Locating the strain along [010] under uniaxial stress at which TiNbSi2Ge2 (F222) reaches a target transverse strain

The aim is to find the strain along [010] under uniaxial stress that brings the transverse strain of TiNbSi2Ge2 (F222) to -0.264 %, within 0.030 %. We answer this with PET-MAD-S 1.6 in UPET 0.3.1. The available settings are limited to -2, -1, +1 and +2 %.

At -1 %, the first calculation yields 0.134 %. The current value is too high. Since a crystal that is stretched in one direction usually shrinks across it, the next run uses +1 % and gives -0.136 %. From a straight line through the two most recent runs, the target lies at roughly +1.9 %. At +2 %, the closest available setting, we find -0.271 %. The result meets the target of -0.264 % within the tolerance, so the search stops after three runs.